The aim was to find the pressure at which AuSbPI (Pmc2_1) attained a lattice parameter c of 9.1304 Å within 0.0010 Å. Calculations were performed with PBE+D3(BJ) in VASP. Only the settings 0, 1, 2 and 4 GPa were available for the calculations.

A first calculation was performed at 0 GPa and yielded 9.1391 Å. It is known that pressure usually shortens the lattice parameters. As the current value was too high, 2 GPa was tried next and yielded 9.1227 Å. A straight line through the last two runs reached the target at about 1.1 GPa. The nearest available setting, 1 GPa, gave 9.1303 Å. With this value within the tolerance, the search ended.